The question here is which of 13 crystals that contain ruthenium has a net spin moment per atom of 1.04 μB, within 0.10 μB. We calculate the net spin moment per atom one candidate at a time, with PBE+U in VASP.

Here is the volume per atom for each candidate, as found in earlier calculations.

```
candidate      structure  volume per atom (Å³)
Gd2Ag3Ru        P6_3/mmc                 20.85
Gd2In14Tl2Ru7       Cmmm                 22.16
Gd2Ru3Sn9           Cmcm                 22.44
Sr4CrRuO8           Cmmm                 13.90
Gd4ScRu24          I-43m                 15.84
Gd3Sc8Ru4          Fm-3m                 21.55
Gd4MgRu            F-43m                 28.08
Gd2Ga9Ru5         I4/mmm                 16.31
Sr3MnRu2O9        P6_3mc                 13.00
Sr3MnRuO6           R-3c                 14.08
Cd2FeRuO6           Cmcm                 17.59
EuRu2PC             Cmcm                 15.40
Gd2In9Ru5         I4/mmm                 20.03
```

In earlier results for crystals that contain ruthenium, the net spin moment per atom was mostly larger where the volume per atom was larger. We use that to pick the next candidate.

To begin, we calculate Gd2Ga9Ru5 and obtain 0.00 μB. Since we fell short, the next choice is Gd2In9Ru5, with a larger volume per atom of 20.03 Å³. Its result is 0.00 μB. Too low, so we pick a candidate with a larger volume per atom. Gd2Ru3Sn9 has 22.44 Å³ and gives 1.09 μB. This is the crystal we were looking for, and the search ends here.